**Solving for the biaxial strain in the (0001) plane at which MoTeSe (P-6m2) reaches a target mean nearest-neighbour distance**

Task: find the biaxial strain in the (0001) plane that brings the mean nearest-neighbour distance of MoTeSe (P-6m2) to 2.622 Å. The result may deviate by 0.001 Å. We compute with LDA in SIESTA. The available settings are -2, -1, 0, +1 and +2 %. No others can be used.

At +2 %, the first run yields 2.640 Å. The value so far is too high. We know that stretching a crystal usually moves its atoms apart. The next setting is therefore 0 %. It gives 2.627 Å. A linear estimate puts the target at about -0.8 %. The closest setting we can use is -1 %. This yields 2.621 Å. This is within the tolerance. The search ends.